The search concerns which of 17 crystals of three elements has a Debye temperature of 167.1 K to within 10.0 K. Candidates are evaluated one by one using r2SCAN in VASP. The table below lists the previously known mean atomic mass of each candidate.

\begin{tabular}{lrr}
\hline
candidate & structure & mean atomic mass (u) \\
\hline
BaAgAs & P6\_3/mmc & 106.71 \\
Cd4Te3S & Pmm2 & 108.06 \\
Al2SbAs & P-4m2 & 62.66 \\
AgInTe2 & I-42d & 119.47 \\
LaTlHg2 & Heusler & 186.12 \\
CsMnF3 & cubic perovskite & 48.97 \\
SrMg2Bi2 & P-3m1 & 110.84 \\
AgGaS2 & I-42d & 60.43 \\
Ga2InN3 & P3m1 & 49.38 \\
In2AsP & P4/mmm & 83.88 \\
GeSnTe2 & P4/mmm & 111.63 \\
Ga4AsP3 & Pm & 55.84 \\
YScN2 & P4/mmm & 40.47 \\
HgCdTe2 & P-4m2 & 142.05 \\
GaB3Sb4 & Amm2 & 73.65 \\
Al2InP3 & P3m1 & 43.62 \\
Ti3TlN & Pm-3m & 72.40 \\
\hline
\end{tabular}

Earlier results for crystals of three elements show that a higher mean atomic mass mostly goes with a lower Debye temperature, and this trend is used to guide the choice of candidates.

The first candidate, GeSnTe2, yields a Debye temperature of 252.0 K. Since this result is too high, a crystal with a higher mean atomic mass is selected next: HgCdTe2, with 142.05 u, which gives 147.6 K. Taking a straight line through the preceding two results, a mean atomic mass near 136.37 u is predicted. Among the remaining crystals, AgInTe2 (119.47 u) is nearest and yields 161.9 K. This crystal is therefore the one sought, and the search was ended after three runs.